The aim here is to find the pressure at which Si2Ge3Sn3 (P3m1) has a volume per atom of 25.8 Å³, to within 0.1 Å³. The runs were done with PET-OMat-S in UPET. Bear in mind that we can only look at 0, 1.5, 3 and 6 GPa, since those are the settings for which runs can be done here.

The search begins at 0 GPa, which gives 27.3 Å³. The value so far is too high. Since pressure lowers the volume per atom, the next setting to try is 1.5 GPa, which gives 26.5 Å³.

From the last two runs, a linear estimate places the target at about 2.8 GPa. At 3 GPa, the closest available setting, the result is 25.8 Å³. That meets the target within the tolerance, which ends the search after three runs.